Dependence of the density of Si9Ge7 (Pm) on biaxial strain in the (010) plane

For Si9Ge7 (Pm), the biaxial strain in the (010) plane is varied until the density lies within 0.010 g/cm³ of 3.679 g/cm³. The density at each setting is calculated with Tersoff in LAMMPS. Runs are available only at -2.4, -1.2, 0, +1.2 and +2.4 %.

We begin at 0 % and obtain 3.741 g/cm³. The current value is too high, and stretching a crystal usually lowers its density. This points to +1.2 % as the next setting. It gives 3.676 g/cm³. This is within the tolerance, and the search ends. The exact target of 3.679 g/cm³ would lie near +1.14 %, judging by interpolation between runs.